Using rev-vdW-DF2 in CP2K, we calculated the maximum zone-centre phonon frequency without LO shift of one candidate at a time, looking among 12 crystals that contain tin for a value of 533 cm⁻¹ within 20 cm⁻¹.

Before the search, we gathered the volume per atom of each candidate from earlier calculations:

```
candidate      structure  volume per atom (Å³)
TaSnSe4            P-6m2                 24.06
GeSn4C3             Amm2                 19.90
Cs2CdSnBr2Cl4     I4/mmm                 33.98
Sn5Te4Se          I4/mmm                 32.55
HfSnTe2S2           Imma                 28.12
Nb2SnS6            P-3m1                 20.37
GeSnSe2              R3m                 25.96
BaSn5             P6/mmm                 31.50
SiSnSe2S2           P2/m                 23.05
GeSnTeSe             R3m                 28.90
Sn3N4              I-43d                 15.43
SiSnC2             P-6m2                 17.64
```

Among crystals that contain tin, earlier results showed that the maximum zone-centre phonon frequency without LO shift was mostly lower where the volume per atom was larger. The search followed this trend.

For the first candidate, Nb2SnS6, the calculation gave 376 cm⁻¹. The last value fell short of the target, so Sn3N4, with its smaller volume per atom of 15.43 Å³, was calculated next, giving 667 cm⁻¹. Drawing a straight line through the last two results, we estimated that the target lay at a volume per atom of about 17.70 Å³. The closest remaining candidate was SiSnC2 (17.64 Å³), which gave 880 cm⁻¹. The result for SiSnC2 moved away from the target, against the rule of thumb, so volume per atom was not all that counted. The search went on. Since the last result was too high, a candidate with a larger volume per atom was taken. For GeSn4C3 (19.90 Å³), 524 cm⁻¹ was obtained. With the value inside the tolerance around the target of 533 cm⁻¹, this crystal was the answer, found after four runs.